Here the question is at what pressure the density of In2PI (P3m1) comes to 6.361 g/cm³ within 0.040 g/cm³, and it is answered by PBE+D3(BJ) calculations run in VASP. Runs are restricted to 0, 1.5, 3, 4.5 and 6 GPa.

The search begins at 0 GPa, where the result is 5.610 g/cm³.
Because pressure raises the density, a result that is too low points to 3 GPa as the next setting. That run gives 6.141 g/cm³.
A straight line through the last two runs reaches the target at about 4.2 GPa. The nearest available setting is 4.5 GPa, which gives 6.335 g/cm³.
That is close enough to 6.361 g/cm³, and the search concludes after three runs.